Matching a target band gap within crystals of space group Pm-3m that contain chlorine

Aim: find which of 9 crystals of space group Pm-3m that contain chlorine has a band gap of 4.27 eV, within 0.07 eV. The band gap is calculated with PBE in FLEUR, one candidate at a time. Each candidate's mean atomic mass is already available:

| candidate | mean atomic mass (u) |
|---|---|
| Li4Cl3F | 19.14 |
| Li4ICl3 | 32.63 |
| Na4ClF3 | 23.05 |
| Na4Cl3F | 27.16 |
| Na3ClO | 24.08 |
| Na4Br3Cl | 45.89 |
| Li4ClF3 | 15.03 |
| Li4I3Cl | 55.49 |
| CsRb3ICl3 | 77.82 |

Among crystals of space group Pm-3m that contain chlorine, a higher mean atomic mass mostly goes with a smaller band gap, according to earlier results. We use this to choose the next candidate.

Na4ClF3 is calculated first. The band gap is 5.45 eV. This is too high. The next choice is Na4Br3Cl, whose mean atomic mass is higher, at 45.89 u. It gives 4.28 eV. It matches 4.27 eV within the tolerance. The search ends with this crystal.